# Li2TaNbO6 (Amm2): biaxial strain in the (100) plane required for a given band gap

The biaxial strain in the (100) plane is sought at which Li2TaNbO6 (Amm2) has a band gap of 3.452 eV (tolerance 0.006 eV). Runs are done with PBE in VASP. Only 0, +1.5, +3 and +4.5 % are available as settings for the runs.

Starting at 0 %, the result is 3.378 eV. Setting +3 % was chosen next. The first run, at the end of the available range, had given a value below the target, which leaves only settings on one side. The run with +3 % gives 3.455 eV. This agrees with the target within tolerance, which ends the search.